The task: find the biaxial strain in the (001) plane that gives SnPb2SeS2 (I4/mmm) a maximum zone-centre phonon frequency without LO shift of 162.31 cm⁻¹, within 0.70 cm⁻¹. We calculate with PBEsol in VASP. Our data set gives results at -0.75, 0, +0.75 and +1.5 % only.

We start at +1.5 %. The result is 176.58 cm⁻¹. The first run used a setting at one end of the range and gave a value that is too high. Only settings on one side remain. The next run therefore uses +0.75 %, which gives 172.00 cm⁻¹.

The linear estimate from the last two runs is about -0.84 %. The nearest setting we can use is -0.75 %. The result is 161.91 cm⁻¹. The result is within the tolerance, so no further run is needed.

Here are all the runs in order.

| strain (%) | max. phonon at Γ, no LO shift (cm⁻¹) |
|---|---|
| 1.5 | 176.58 |
| 0.75 | 172.00 |
| -0.75 | 161.91 |